The aim here is to find the strain along [100] under uniaxial stress for which ZnNi (P4/mmm) has a density of 8.53 g/cm³, to within 0.01 g/cm³. Calculations were carried out with UPET 0.3.1 at the PET-OMat-S level. Runs are available at -3, -1.5, 0, +1.5 and +3 % and at no other settings.

The initial setting of 0 % results in 8.57 g/cm³.

Given that stretching a crystal usually lowers its density, and that the value found so far is too high, the search continues at +3 %. The result there is 8.53 g/cm³.

This lies within the tolerance, and the search ends here.